I tried to determine the thickness of a film with (100) faces at which MgSiO3 (C2/m) reaches an ionisation energy of 6.543 eV, allowing a deviation of 0.008 eV. All runs were done with PBE in GPAW 26.7.0. Runs were possible only at 5.2, 10.4, 15.6 and 20.8 Å, so I had to choose from these values.

My first run, at 5.2 Å, gave 6.362 eV. The starting setting was already at the limit of the range, and the value was too low, so only one direction was left to search. The run with 10.4 Å gave 6.538 eV. Since this lies within the tolerance, I took it as the final result and stopped.